This search seeks the shear strain between [100] and [010] at which the mean nearest-neighbour distance of Cu3Sn (Pmmn) equals 2.593 Å within 0.001 Å, computed with PBEsol in VASP. The accessible settings are restricted to 0, +1.2, +2.4 and +3.6 %.

The run at +1.2 % returns 2.596 Å.

Too high, but the trend is not yet known. A second run at +2.4 % yields 2.593 Å.

This is within tolerance of the target, and no further runs are needed.